### Search over thickness of a film with (100) faces for a target mean nearest-neighbour distance of SiO2 (rutile)

The question addressed is at which thickness of a film with (100) faces the mean nearest-neighbour distance of SiO2 (rutile) reaches 1.7439 Å, within 0.0005 Å. This is answered by SevenNet-0 calculations in SevenNet 0.13.0. The runs are limited to 6.4, 8.5, 10.6 and 12.7 Å, and no other settings can be calculated.

A first run was made at 6.4 Å, giving 1.7426 Å. The first run was made at an end of the available range, and the value obtained was too low. Only settings on one side therefore remain, and 10.6 Å is used next. A value of 1.7514 Å is obtained. Since the target falls between the values at 6.4 Å and 10.6 Å, a run at 8.5 Å, between the two, was made and gave 1.7439 Å. At 8.5 Å, a value of 1.7439 Å was found, which meets the target of 1.7439 Å. The search took three runs.